The question is which of 12 crystals of space group Pc that contain nitrogen reaches a minimum direct gap of 1.234 eV within 0.100 eV. Each candidate gets its own PBE calculation in VASP 6.6.1. The mean nearest-neighbour distance of each candidate is known from earlier calculations:

```
candidate  mean nearest-neighbour distance (Å)
YGa3N4                                  1.9906
Mg2SiSnN4                               1.9166
Ga3AlN4                                 1.9322
Cd2SiGeN4                               1.9185
Mg2SiGeN4                               1.8535
Mg2GeSnN4                               1.9833
Ga3InN4                                 1.9869
Zn2SiSnN4                               1.9011
HfCd2SiN4                               1.9606
ZrWN2O2                                 1.9796
MgZnSi2N4                               1.8322
Cd2SiSnN4                               1.9643
```

Earlier results for crystals of space group Pc that contain nitrogen show that those with a larger mean nearest-neighbour distance mostly have a smaller minimum direct gap. I use this to guide the choice.

The first candidate is MgZnSi2N4, and its minimum direct gap comes out as 3.865 eV. The result is too high. Next is ZrWN2O2, whose mean nearest-neighbour distance is larger at 1.9796 Å, and it gives 1.334 eV. This crystal meets the target within the tolerance, and I stopped after two runs.